Using PBE in VASP, I look for the strain along [0001] under uniaxial stress at which MgScGaO4 (R3m) reaches a density of 4.124 g/cm³, within 0.004 g/cm³. The settings I can compute are limited to 0, +1.5, +3 and +4.5 %.

My first run is at 0 %. It gives 4.149 g/cm³. My current result is too high, and stretching a crystal usually lowers its density. I therefore chose +1.5 % and obtained 4.123 g/cm³.

With 4.123 g/cm³ at +1.5 %, the target of 4.124 g/cm³ is met, using two runs in all. I estimate by interpolation that exactly 4.124 g/cm³ corresponds to about +1.44 %.